# Adjusting biaxial strain in the (0001) plane to reach a chosen volume per atom in LaScFeBiO6 (R3)

Question: at which biaxial strain in the (0001) plane does the volume per atom of LaScFeBiO6 (R3) reach 12.777 Å³, within 0.010 Å³? Calculations with PBEsol in VASP are used to find out. Runs can be done only at 0, +0.8, +1.6 and +2.4 %.

Run 1, at +0.8 %, yields 12.869 Å³. Stretching a crystal usually gives it more volume. With the value too high, that points to 0 % as the next setting. Result: 12.779 Å³. That is within the tolerance of the target, so the search stops here.